Which of 14 crystals of space group P3m1 has a density of 6.39 g/cm³, within 0.30 g/cm³? We calculate the density one candidate at a time with PET-MAD-S 1.6 in UPET 0.3.1. Below, every candidate appears with its known mean atomic mass.

| candidate | mean atomic mass (u) |
|---|---|
| Mg4TeSe3 | 57.72 |
| Hg4TeS3 | 128.27 |
| BaAlGeH | 59.49 |
| MgZn2SeS2 | 49.69 |
| Cd2HgTe2S | 118.78 |
| Mg2Cd4Se3S3 | 69.28 |
| Nb2WCN2 | 68.28 |
| La2Au2GePb | 158.60 |
| VW7N8 | 90.62 |
| Al8Sb3As3P2 | 54.24 |
| GaIn3Sb4 | 112.65 |
| Al12CuAgIr2 | 54.98 |
| GeSn2Pb | 129.31 |
| ScAl2BSb4 | 74.60 |

Earlier results for crystals of space group P3m1 show that those with a higher mean atomic mass mostly have a higher density. This guides the choice of candidates.

1. Starting from Hg4TeS3, the calculated density is 7.52 g/cm³.
2. Above target, so we choose a lower mean atomic mass. Cd2HgTe2S (118.78 u) gives 6.18 g/cm³.

Here the search ends, since this is the crystal that was looked for.